## Determination of the biaxial strain in the (001) plane that sets the effective hole mass of SiO2 (I-42d)

Target: an effective hole mass of 2.97 mₑ for SiO2 (I-42d), within 0.06 mₑ. Parameter: biaxial strain in the (001) plane. Method: PBEsol in VASP. Calculations are available only at the following settings: -1, 0, +1 and +2 %.

The first run, at +1 %, gives 2.82 mₑ. The value is too low, and the direction of change is not yet known, so a second run is made at 0 %, giving 3.14 mₑ. The search ends without a match. Between the adjacent settings 0 % and +1 % the result crosses the target of 2.97 mₑ, yet both results lie outside the tolerance. Best result: 2.82 mₑ, at +1 %. Estimated setting for 2.97 mₑ by linear interpolation: about +0.5 %.